## A screen of crystals of space group R3m by density

Using SevenNet-0 in SevenNet 0.13.0, we calculate the density of 10 crystals of space group R3m one by one until one reaches 5.339 g/cm³, within 0.100 g/cm³. The following table gives the known mean atomic mass of every candidate.

```
candidate     mean atomic mass (u)
BiAs                        141.95
ZrTiCN                       41.28
Pb2ClF3                      84.47
GaAuTeSe                    118.32
MnCdS2                       57.87
MnHgS2                       79.91
MnZnS2                       46.11
Al7As6P                      47.81
Co2NiRu2Si10                 43.97
GaBSb2                       81.01
```

To choose among the candidates, we use what earlier results for crystals of space group R3m show: a higher mean atomic mass mostly comes with a higher density.

The first calculation, for GaAuTeSe, gives a density of 6.838 g/cm³. Since the result lies above the target, we turn to a crystal with a lower mean atomic mass. This is Pb2ClF3, at 84.47 u, and it gives 6.455 g/cm³. The value is too high. A lower mean atomic mass should help, so MnCdS2 (57.87 u) is next. Its result is 3.988 g/cm³. The last two points, on a straight line, reach the target at a mean atomic mass near 72.44 u. The nearest candidate still untried is MnHgS2 (79.91 u), which gives 5.423 g/cm³. This crystal meets the target of 5.339 g/cm³, and the search stops after four runs.